### Selection of crystals that contain nitrogen by band gap

The search seeks, among 11 crystals that contain nitrogen, one with a band gap of 1.24 eV to within 0.20 eV, calculating each candidate in turn with PBE0 in VASP. Before these calculations, the structures were relaxed with PBEsol. The candidates, with their known mean atomic mass:

| candidate | structure | mean atomic mass (u) |
|---|---|---|
| ScAlN2 | R-3m | 24.99 |
| YScAl2N4 | C2/m | 30.48 |
| TiSiN2O | Cm | 23.99 |
| NaCSN | R3m | 20.27 |
| Hf3N2O3 | Cmcm | 76.44 |
| MgBe2N2 | P-3m1 | 14.07 |
| Ge3Sn3N8 | P-6 | 49.01 |
| NaSeCN | R3m | 31.99 |
| LiSi2N3 | Cmc2_1 | 17.52 |
| InN | zinc blende | 64.41 |
| TaNb3N4 | Pmm2 | 64.46 |

Candidates are selected according to a trend among crystals that contain nitrogen: earlier results show that a higher mean atomic mass mostly goes with a smaller band gap.

The first calculation, of Ge3Sn3N8, yields 2.81 eV.

To lower the result, InN, with a higher mean atomic mass of 64.41 u, is calculated next: 1.20 eV.

This crystal is therefore the one sought, and the search ends.